Among 9 crystals that contain germanium, we look for one whose density of states near the Fermi level comes to 0.21 states/eV per atom, allowing 0.03 states/eV per atom. The density of states near the Fermi level is obtained with PBEsol in GPAW, candidate by candidate.

Values of the volume per atom, known from earlier calculations, are available for all candidates and are gathered below.

| candidate | structure | volume per atom (Å³) |
|---|---|---|
| LaAl2Ge2 | P-3m1 | 22.137 |
| Co5PdSiGe2 | Amm2 | 11.998 |
| Pt4GeSn | P-6m2 | 16.032 |
| Ti3CoPd2Ge3 | Amm2 | 14.616 |
| SiGeSn2 | Pmm2 | 27.581 |
| NiPdGe | P6_3/mmc | 13.259 |
| AgGeB | P6_3/mmc | 14.810 |
| Si3Ge4C | Cm | 18.677 |
| Ta3Ge | Cu3Au type | 16.840 |

In the search that follows, one guide is the trend seen earlier for crystals that contain germanium: where the volume per atom is larger, the density of states near the Fermi level is mostly lower.

1. A first calculation, for Ti3CoPd2Ge3, yields a density of states near the Fermi level of 0.82 states/eV per atom.
2. Being too high, the value points to a larger volume per atom. Accordingly, LaAl2Ge2 (22.137 Å³) is calculated next, giving 0.37 states/eV per atom.
3. Since the value exceeds the target, the search moves to SiGeSn2, whose volume per atom of 27.581 Å³ is larger. Its result is 0.06 states/eV per atom.

No further candidate remains whose volume per atom lies between 22.137 Å³ and 27.581 Å³, the range in which the results so far and the rule of the search locate a crystal with 0.21 states/eV per atom. The best approach to it was made by SiGeSn2, at 0.06 states/eV per atom, and the search is concluded.